## Candidates among crystals of two elements for a set elastic constant C12

The search covers 12 crystals of two elements. The goal is an elastic constant C12 within 6.0 GPa of 103.5 GPa, computed with PET-OMat-S in UPET 0.3.1 for one candidate after another. Known volumes per atom from earlier calculations, one per candidate:

```
candidate	structure	volume per atom (Å³)
ZrAg5	F-43m	18.835
ScCr2	P6_3/mmc	14.858
KH	rock salt	23.174
NiS	rock salt	13.198
Ge7Pb	P3m1	26.235
FeCu	P4/mmm	11.815
Ni3Ge2	P-6m2	13.164
Ta3Si5	P4/mmm	15.257
SiSn	wurtzite	28.000
FeSe	NiAs type	16.816
AgAu7	Fm-3m	17.919
B2Te5	I4/m	28.723
```

Earlier results for crystals of two elements show that those with a larger volume per atom mostly have a lower elastic constant C12. This guides the choice. The first calculation, for KH, gives an elastic constant C12 of 6.0 GPa. The result lies below the target. A crystal with a smaller volume per atom comes next, ScCr2 (14.858 Å³), and gives 104.2 GPa. This crystal is the match, and the search concludes.